The aim is to find, among 12 crystals of space group P3m1, one with an elastic constant C11 of 129.95 GPa, within 9.00 GPa. Candidates are calculated one by one with PET-MAD-S 1.6 in UPET. Earlier calculations provide these volumes per atom for the candidates:

```
candidate   volume per atom (Å³)
HfMoSi                      17.7
ScGa5N6                     11.9
Ga3AsPN                     18.0
Ge7Sn                       24.6
HfTaAl2                     18.0
GaIn2SbAs2                  28.6
HfSi4C5                     11.4
SiSn                        27.1
Al4In2As5N                  22.4
Zn3TeSeS                    23.5
Mg2CdTe2Se                  31.6
BeHgS2                      19.6
```

Among crystals of space group P3m1, earlier results link a larger volume per atom to a lower elastic constant C11 in most cases. The search uses this.

1. The search starts with GaIn2SbAs2, which gives 88.54 GPa.
2. Too low, so the search moves to a smaller volume per atom and takes Ge7Sn (24.6 Å³), which yields 100.61 GPa.
3. Below the target. Next is Al4In2As5N, whose volume per atom is smaller at 22.4 Å³, giving 124.69 GPa.

That matches the target of 129.95 GPa, so this is the crystal sought. The search ends after three runs.